**Finding a crystal with a chosen Young's modulus among crystals of space group Fmm2**

Calculations with PBEsol in VASP are used to find, among 11 crystals of space group Fmm2, one whose Young's modulus is 93 GPa within 3 GPa. Candidates are taken one at a time. The table below gives the formation energy of each candidate, taken from earlier calculations.

| candidate | formation energy (eV/atom) |
|---|---|
| Na4Mg2SeS3 | −1.095 |
| Al2Ga2SbAs3 | −0.288 |
| In2CdSnAs2P2 | −0.137 |
| Si3Sn | 0.192 |
| Cs2TeBr3Cl3 | −1.319 |
| Na4Mg2Se3S | −1.057 |
| Mg2ZnHgTe2S2 | −0.704 |
| Cs2SnBr3Cl3 | −1.500 |
| Si3Ge | 0.113 |
| CsRbPt3S4 | −0.760 |
| Si3Pb | 0.353 |

Earlier results for crystals of space group Fmm2 show that those with a higher formation energy mostly have a higher Young's modulus. This trend, which holds for crystals of space group Fmm2, guides the choice of candidates. The first candidate is Cs2SnBr3Cl3, with a Young's modulus of 16 GPa. The value is too low. A crystal with a higher formation energy is taken next, In2CdSnAs2P2 (−0.137 eV/atom), and gives 72 GPa. Too low, so the search moves to a higher formation energy. Si3Sn, at 0.192 eV/atom, yields 92 GPa. This crystal matches the target within the tolerance and is the one sought.